One candidate at a time, PET-OMat-S calculations in UPET give the volume per atom of 14 crystals of three elements, with the aim of reaching 15.41 Å³ within 0.40 Å³. The candidates are listed below together with their known mean atomic masses.

```
candidate              mean atomic mass (u)
MgAgP (P-62m)                            54
NiMoO4 (Cmcm)                            36
Li7BiO6 (R3)                             25
TaCr4C5 (R-3m)                           45
CaFe2S4 (I4_1/amd)                       40
CoPtSi4 (R-3m)                           61
AuPd2Sn (P4/mmm)                        132
CdAuSb (half-Heusler)                   144
Nb4Pd3P8 (P-4m2)                         63
CuPSe (Pnma)                             58
TiAlFe2 (Heusler)                        47
LiMnO2 (R-3m)                            23
Ni7PdSi8 (Cm)                            46
ZnNi3N (Pm-3m)                           51
```

Earlier results for crystals of three elements show that those with a higher mean atomic mass mostly have a larger volume per atom. This guides the choice of the next candidate. LiMnO2 is calculated first. Its volume per atom is 9.48 Å³. This is below the target, and CoPtSi4 is chosen next for its higher mean atomic mass of 61 u. It yields 14.46 Å³. The last two results, joined by a straight line, point to a mean atomic mass of about 68 u. Running Nb4Pd3P8 (63 u), the nearest remaining, gives 15.47 Å³. This is the crystal sought, since its result meets the target of 15.41 Å³.